## Screening crystals of space group F-43m that contain platinum for a wanted lattice parameter a

This search goes through 12 crystals of space group F-43m that contain platinum to find one with a lattice parameter a of 6.05 Å, within 0.03 Å. The lattice parameter a is calculated for one candidate at a time, using PBE in CP2K 2026.2.

Here are the candidates with their known mean atomic mass:

| candidate | mean atomic mass (u) |
|---|---|
| GaFeNiPt | 94.8 |
| InCuPtSn | 123.0 |
| AlNiCuPt | 86.1 |
| LiGaInPt | 96.6 |
| MnGaNiPt | 94.6 |
| CuPdPtSn | 120.9 |
| ZnNiAuPt | 129.0 |
| LiGaAuPt | 117.2 |
| Li2InPt | 80.9 |
| ZrHfAlPt | 122.9 |
| AlCuPtRh | 97.1 |
| CuAgPtSn | 121.3 |

In earlier results for crystals of space group F-43m that contain platinum, the crystals with a larger lattice parameter a were mostly the ones with a higher mean atomic mass, so we use the mean atomic mass to guide the search.

The first candidate, AlNiCuPt, gives 5.95 Å. The result is below the target, so we move to a higher mean atomic mass and try MnGaNiPt, at 94.6 u. It gives 6.05 Å. So this crystal matches within the tolerance, and the search stops here.